# Volume per atom screening of crystals that contain hafnium

The task is to find which of 11 crystals that contain hafnium has a volume per atom of 14.4 Å³, within 0.2 Å³. We calculate the volume per atom one candidate at a time with r2SCAN in the unnamed plane-wave code.

The table below lists the known mean atomic mass of each candidate.

```
candidate,structure,mean atomic mass (u)
HfMoSi2C4,P3m1,47.33
HfZnO3,R-3,58.37
HfTi3N4,P-6m2,47.26
HfNiRuSi2,I-4m2,78.88
ZrHfTi2O8,Pmm2,41.12
ZrHfSn2O6,P4/mmm,60.31
HfTiMo2Si8,Pm,53.58
MgHfO3,P4/mbm,50.16
ZrHf2AlN,Cmc2_1,97.84
Sr4Zr2HfTiO12,P4/m,47.56
ZrHfNbN3,I4mm,67.44
```

Earlier results show a trend within crystals that contain hafnium. A higher mean atomic mass mostly comes with a larger volume per atom, which points to the next candidate. The search begins with HfTi3N4. Its volume per atom comes out at 10.0 Å³. That is too low, so the next candidate has a higher mean atomic mass: HfNiRuSi2, at 78.88 u. It gives 14.3 Å³. This crystal meets the target of 14.4 Å³, so the search ends after two runs.